## Strain along [010] under uniaxial stress and the minimum direct gap of Zn3TeSeS (Cm)

The strain along [010] under uniaxial stress required for Zn3TeSeS (Cm) to have a minimum direct gap of 0.85 eV, within a tolerance of 0.01 eV, is found through a series of PBE calculations in VASP 6.6.1. Calculations are available only at the settings -2.4, -1.6, -0.8 and 0 %.

The search begins at -0.8 %, where the result is 0.94 eV. This value is too high, and a single run does not show which direction to take, so a second run is made at -1.6 %. It gives 0.89 eV.

Following a straight line through the two latest results leads to about -2.24 %. The nearest setting, -2.4 %, produces 0.85 eV. The result therefore matches the target of 0.85 eV within the tolerance, and no further runs are needed.